This study searches among 12 crystals that contain tin for one with a formation energy of -1.28 eV/atom, to within 0.04 eV/atom, calculating candidates one by one with r2SCAN+D3(BJ) in VASP.

Previous calculations supply the mean nearest-neighbour distance of all candidates, as shown in the table below.

```
candidate          mean nearest-neighbour distance (Å)
Sn2Se3S (P2/m)                                    2.65
TaReSn2S8 (Pmm2)                                  2.46
Zr2Sn2Se3S5 (Pm)                                  2.58
ZrHfSnS6 (P3m1)                                   2.55
TiTaSnS6 (R3)                                     2.43
HfSnSeS3 (C2/m)                                   2.56
ZnGa2SnO6 (P-6m2)                                 1.97
SnF4 (I4/mmm)                                     1.95
Sn4TeS7 (P3m1)                                    2.61
GeSnTeSe (P-6m2)                                  2.73
CdSn5O6 (P4mm)                                    2.20
TaSnS4 (P-3m1)                                    2.53
```

Earlier results for crystals that contain tin show that those with a larger mean nearest-neighbour distance mostly have a higher formation energy. This trend guides the choice of the next candidate.

For Zr2Sn2Se3S5, the first candidate, the result is -1.08 eV/atom. As the result exceeds the target, we turn to a crystal with a smaller mean nearest-neighbour distance, namely TaSnS4 (2.53 Å), which yields -0.72 eV/atom. Against the rule of thumb, TaSnS4 gave a value further from the target. The mean nearest-neighbour distance alone does not decide the outcome, and the search goes on. Since the last result is too high, CdSn5O6 is chosen next for its smaller mean nearest-neighbour distance of 2.20 Å. The calculation gives -1.30 eV/atom. This is the crystal the search was looking for, so no further candidates need to be checked.